### Control of the Fermi velocity of ZnCu (R-3m) through the biaxial strain in the (0001) plane

At which biaxial strain in the (0001) plane does the Fermi velocity of ZnCu (R-3m) come to 11.53 ×10⁵ m/s, within 0.01 ×10⁵ m/s? We answered this with PBEsol calculations in VASP. Only 0, +0.75, +1.5 and +2.25 % are available as settings for the runs.

Starting at 0 %, we obtain 11.59 ×10⁵ m/s.

An extreme setting was tried first. It gave a value that was too high, which left settings on one side only. The second run, with +1.5 %, gave 11.53 ×10⁵ m/s.

This is within the tolerance, and the search ends.